We search 11 films that contain cadmium for one with a work function of 3.847 eV, within 0.050 eV, computing candidates one by one with PBEsol in VASP 6.6.1.

Below, each candidate is listed with its mean nearest-neighbour distance from earlier calculations.

| candidate | crystal structure | film | mean nearest-neighbour distance (Å) |
|---|---|---|---|
| CdHg2Pd(111) | – | 7 Å, Hg at the surface | 2.854 |
| Mg3Sc2Cd3(0001) | – | 10 Å, Mg at the surface | 2.990 |
| CaLaCd2(110) | Heusler | 8.1 Å | 3.241 |
| MgAl2CdPt4(001) | – | 10 Å, Cd at the surface | 2.563 |
| SrCd(110) | – | 11 Å, Sr at the surface | 3.335 |
| Li3Cd(110) | Fm-3m | 4.7 Å | 2.851 |
| MgSc6Al3Cd2(110) | – | 7 Å, Cd at the surface | 2.949 |
| Cd3Au(111) | Cu3Au type | 9.8 Å | 2.935 |
| Li2CdAg(100) | – | 11 Å, Ag at the surface | 2.738 |
| ZrCd2(110) | I4/mmm | 8.8 Å | 2.994 |
| CaCd(110) | CsCl type | 16.0 Å | 3.219 |

Guiding the search is a trend seen earlier in films that contain cadmium, whose members with a larger mean nearest-neighbour distance mostly show a smaller work function. The first candidate is CaCd(110), with a work function of 3.239 eV. With the result too low, we turn to Mg3Sc2Cd3(0001), which has a smaller mean nearest-neighbour distance (2.990 Å). Result: 3.836 eV. That matches the target of 3.847 eV, and the search among crystals stops here.